The question for SrHfAl2O6 (P4/mmm) is which pressure puts its density at 6.725 g/cm³, allowing 0.010 g/cm³ either way. We find out with PBE calculations in GPAW 26.7.0. The settings available for the runs were 0, 1.5, 3 and 6 GPa, and no others.

Our first run is at 0 GPa, and it comes out at 6.704 g/cm³.

The value so far is too low. Since pressure raises the density, the next setting should lie on the side that corrects this, so we try 3 GPa, which gives 6.805 g/cm³.

The runs at 0 GPa and 3 GPa lie on either side of the target, so we go to 1.5 GPa between them, which gives 6.755 g/cm³.

The results for 0 GPa and 1.5 GPa, two neighbouring settings, bracket the target of 6.725 g/cm³, but each lies outside the tolerance. The nearest is the one for 0 GPa, which gives 6.704 g/cm³. A straight line between the two results crosses the target at about 0.6 GPa.